# Searching crystals of two elements for a target band gap

We search 10 crystals of two elements for a band gap of 2.75 eV within 0.10 eV, calculating each candidate separately with HSE03 in the unnamed code. All structures use geometries that PBEsol relaxed beforehand. Below, we list the mean atomic mass that is already known for each candidate.

| candidate | structure | mean atomic mass (u) |
|---|---|---|
| Si2Sn | Cm | 58.29 |
| NiSe | NiAs type | 68.83 |
| GeO2 | rutile | 34.88 |
| PdSe | NiAs type | 92.70 |
| GaN | wurtzite | 41.87 |
| SiGe3 | P-4m2 | 61.49 |
| Sc2O3 | C2/m | 27.58 |
| HfS2 | Pca2_1 | 80.87 |
| InN | wurtzite | 64.41 |
| SnO2 | Pbca | 50.24 |

Among crystals of two elements, a higher mean atomic mass mostly goes with a smaller band gap, according to earlier results. The search uses this to pick candidates. The search begins with GeO2, which gives 3.29 eV. Too high, so we choose GaN, whose mean atomic mass is higher at 41.87 u. Its result is 2.99 eV. A straight line through the last two results puts the target at a mean atomic mass of about 47.46 u. Among the remaining candidates, SnO2 comes nearest (50.24 u), and it gives 2.75 eV. After three runs, SnO2 reaches 2.75 eV, within the tolerance.